Finding the pressure at which FeB4 (Pnnm) reaches a wanted mean nearest-neighbour distance

At which pressure does the mean nearest-neighbour distance of FeB4 (Pnnm) reach 1.748 Å, within 0.001 Å? We answer this with PBEsol calculations in GPAW. Runs can be performed at 0, 2.5, 5, 7.5 and 10 GPa, but not at any intermediate setting.

Starting at 0 GPa, we obtain 1.760 Å. The value we have is too high, and pressure usually brings the atoms closer together. This places the next run at 2.5 GPa, which returns 1.757 Å. Drawing a straight line through the latest two points puts the target near 10.0 GPa. At 10 GPa, the closest setting, the result is 1.747 Å. This matches the target of 1.748 Å within the tolerance, so the search ends.